The aim is to find, by calculation with PBEsol in Quantum ESPRESSO, the pressure for which the density of NaZn2TlF6 (Pmm2) equals 6.385 g/cm³ within 0.020 g/cm³. Calculations are available at 0, 2.5, 5 and 7.5 GPa and at no other settings.

The search opens with a run at 0 GPa, which gives 5.876 g/cm³.
It is known that pressure raises the density. Given a value that is too low, the search turns to 2.5 GPa, where the result is 6.058 g/cm³.
The linear estimate from the last two runs is about 7.0 GPa, and the nearest available setting, 7.5 GPa, yields 6.373 g/cm³.
This lies within the tolerance of the target, and the search ends after three runs.

All runs described above are collected in the following table, in the order in which they were carried out.

| pressure (GPa) | density (g/cm³) |
|---|---|
| 0 | 5.876 |
| 2.5 | 6.058 |
| 7.5 | 6.373 |